To see at which pressure SrTiO3 (Amm2) attains a volume per atom of 11.66 Å³, within 0.02 Å³, we run a sequence of calculations with PET-MAD-S 1.6+D3(BJ) in UPET. We should keep in mind that runs can only be made at the following settings: 0, 1.5, 3, 4.5 and 6 GPa.

Starting at 0 GPa, we find 11.81 Å³.

The value so far is too high. Since pressure lowers the volume per atom, the next setting should lie on the side this indicates, and so we take 3 GPa, which gives 11.61 Å³.

The target lies between the results at 0 GPa and 3 GPa, so we try 1.5 GPa, which lies between them. It gives 11.70 Å³.

Between the neighbouring settings 1.5 GPa and 3 GPa the result passes the target of 11.66 Å³, yet neither run falls within the tolerance. The best we have is 1.5 GPa, which gives 11.70 Å³. If we interpolate linearly, the target corresponds to about 2.2 GPa.